The aim is to find, among 12 crystals of four elements, one with a formation energy of −1.803 eV/atom (tolerance 0.070 eV/atom). Each candidate is calculated in turn with PBEsol in VASP 6.6.1.

Each candidate with its known mean atomic mass:

| candidate | mean atomic mass (u) |
|---|---|
| Zr2V2C3N (R-3m) | 41.80 |
| Al3In2BN6 (Cm) | 33.79 |
| Hf3TaSiGe (Aem2) | 136.19 |
| LuMgAl3In3 (P-4m2) | 78.09 |
| LuScGe2O7 (C2) | 43.38 |
| CrFeCo3Cu3 (P-4m2) | 59.41 |
| Al4Ga3As2P5 (R3m) | 44.42 |
| Al2B2SbAs3 (Cm) | 52.76 |
| Nb2AlCo7Mo3 (R3m) | 70.24 |
| CsRbCu2O4 (Amm2) | 51.18 |
| CuAgSnBi (P3m1) | 124.78 |
| Li6TaNb2O6 (P-31m) | 33.63 |

Following earlier results for crystals of four elements, in which a higher mean atomic mass mostly came with a higher formation energy, the choice is made accordingly.

1. Starting with Zr2V2C3N, the formation energy comes out as −0.767 eV/atom.
2. Since the value is too high, we pick Li6TaNb2O6 with its lower mean atomic mass (33.63 u) and obtain −1.785 eV/atom.

That is within tolerance. This crystal is the one looked for, and the search ends.